## Searching over biaxial strain in the (100) plane for a target mean nearest-neighbour distance in InCuSe2 (I-42d)

At which biaxial strain in the (100) plane does the mean nearest-neighbour distance of InCuSe2 (I-42d) come to 2.466 Å, within 0.001 Å? I answered this with PBEsol calculations in VASP 6.6.1. Runs can be done at 0, +0.8, +1.6 and +2.4 % and at no other setting.

The search began at +1.6 %, with a result of 2.461 Å.

The value so far is too low. Since stretching a crystal usually moves its atoms apart, I moved to +2.4 %, which gave 2.466 Å. Since this lies within the tolerance, no further runs were needed. The search took two runs in total.